At which biaxial strain in the (0001) plane does the phonon-limited electron mobility at 300 K of GaInN2 (R-3m) reach 725 cm²/(V s), within 7 cm²/(V s)? This was determined by PBEsol calculations in Quantum ESPRESSO 7.5. Mobilities combine HSE06 bands (VASP) with GGA electron–phonon couplings (Quantum ESPRESSO). Only the following settings can be computed: -3, -2, -1 and 0 %.

The value obtained at -2 %, the starting point, is 703 cm²/(V s). Being below the target, the first value does not by itself indicate how to proceed, so 0 % is tried next and gives 574 cm²/(V s). The last step went in the wrong direction, so the next run is made on the other side, at -3 %, giving 740 cm²/(V s). The target of 725 cm²/(V s) lies between the results for -3 % and -2 %, which are neighbouring settings, but neither result falls within the tolerance. The closer of the two is -3 %, with 740 cm²/(V s). Linear interpolation between the two results places the target at about -2.6 %.